Locating a desired density of states near the Fermi level among crystals of space group P4/mmm

Here the aim was a density of states near the Fermi level of 0.30 states/eV per atom, within 0.03 states/eV per atom, among 10 crystals of space group P4/mmm. Each candidate was calculated in turn at the rSCAN level in Quantum ESPRESSO. For the geometries, we relied on an earlier relaxation with PBEsol. Known values of the mean atomic mass for all candidates are given in the following table.

```
candidate  mean atomic mass (u)
NiSi                       43.4
Ta3Ru2                    149.0
Al3Cu                      36.1
SrCaPI                     71.4
Mn2FeNi                    56.1
Fe6NiPt                    73.6
Y2PCl3                     52.5
MnFe3                      55.6
TaNbCo6                    78.4
MnCo                       56.9
```

In earlier results for crystals of space group P4/mmm, those with a higher mean atomic mass were mostly found to have a higher density of states near the Fermi level, and the candidates were selected accordingly. With TaNbCo6 as the first candidate, the density of states near the Fermi level is 0.83 states/eV per atom. With the value above the target, we turned to Al3Cu, whose mean atomic mass is lower at 36.1 u, giving 0.28 states/eV per atom. With this result within the tolerance, the crystal meets the target of 0.30 states/eV per atom, and no further candidates were examined.